At which biaxial strain in the (0001) plane does the mean nearest-neighbour distance of Al7Sb3As4 (R3m) come to 2.500 Å, within 0.002 Å? This is determined here with PBE calculations carried out in VASP 6.6.1. The calculations are possible at the settings -4.5, -3, -1.5 and 0 % and at no others.

Starting at 0 %, the calculation returns 2.536 Å.

Stretching a crystal usually moves its atoms apart, as is known from physics. With the current value too high, this fixes the side on which the next setting lies, and −1.5 % was therefore run. Its result was 2.525 Å.

Drawing a straight line through the last two runs places the target near −4.9 %. The closest setting that can be used is −4.5 %, and there the result is 2.499 Å.

With this result the target of 2.500 Å is met within the tolerance, and the search ends.